### Screening crystals that contain antimony for a target effective hole mass

Goal: an effective hole mass of 0.39 mₑ, within 0.01 mₑ, among 9 crystals that contain antimony. Candidates are run singly with LDA in FLEUR. All structures had been relaxed with rev-vdW-DF2 before these calculations. The table lists the band gap of every candidate, taken from earlier calculations.

| candidate | band gap (eV) |
|---|---|
| GeBi2Sb2I2 (R-3m) | 0.34 |
| GeBi2Sb2S7 (P-3m1) | 0.35 |
| GeBi3SbTe7 (P3m1) | 0.31 |
| GeBiSbTe4 (R3m) | 0.33 |
| Ge2Sb2S5 (P-3m1) | 0.31 |
| ScGe2SbTe5 (P3m1) | 0.42 |
| ScGe2SbS5 (P3m1) | 0.73 |
| GeBi3SbS7 (P3m1) | 0.45 |
| GeBiSb3S7 (P3m1) | 0.30 |

Earlier results for crystals that contain antimony mostly pair a larger band gap with a larger effective hole mass. The next candidate is chosen on that basis. The search starts with ScGe2SbS5: effective hole mass is 0.48 mₑ. The value is too high. GeBi3SbS7, whose band gap is smaller at 0.45 eV, gives 0.41 mₑ. Linear estimate: band gap near 0.37 eV. The nearest remaining candidate, GeBi2Sb2S7 at 0.35 eV, gives 0.39 mₑ. The result lies within the tolerance, so the search stops at this crystal.